The aim is to find the pressure at which CaSnO3 (R-3) has a lattice parameter c of 14.8951 Å (tolerance 0.0300 Å). Calculations were run with PBEsol in VASP. The available settings are limited to 0, 3, 6, 9 and 12 GPa.

The first run, at 0 GPa, gives 15.2521 Å.

The current value is too high, and pressure usually shortens the lattice parameters. The search therefore continued with 6 GPa, which produced 14.9043 Å. This meets the target within the tolerance, and the search finished after two runs.